The aim is to find the pressure at which the lattice parameter b of TiSe5 (Cmcm) reaches 13.471 Å, within 0.020 Å. Calculations with SCAN+rVV10 in VASP are used to answer this. Calculations are available only at the settings 0, 0.5, 1 and 1.5 GPa.

At 1 GPa, the first calculation yields 13.212 Å. The value so far is too low. Since pressure usually shortens the lattice parameters, the next run used 0.5 GPa, which gave 13.322 Å. A straight line fitted to the previous two runs crosses the target at about -0.18 GPa. The next calculation uses the closest available setting, 0 GPa, and yields 13.462 Å. The result falls within the tolerance, which ends the search after three runs.